This experiment determines, with PET-OMAD-S in UPET 0.3.1, the biaxial strain in the (001) plane at which AlIn2Sb2P (Cm) has a volume per atom within 0.05 Å³ of 28.99 Å³. The available settings are limited to -0.8, 0, +0.8 and +1.6 %, and each run uses one of these.

At -0.8 % the first result is 28.85 Å³. The current result is too low. It is known that stretching a crystal usually gives it more volume, so the search moves to 0 %, where the value is 29.09 Å³. Settings -0.8 % and 0 % are neighbours, and the target of 28.99 Å³ lies between their results. Neither result is acceptable. The closest is that for 0 %, namely 29.09 Å³, and linear interpolation between the two suggests the target would be met at about -0.33 %.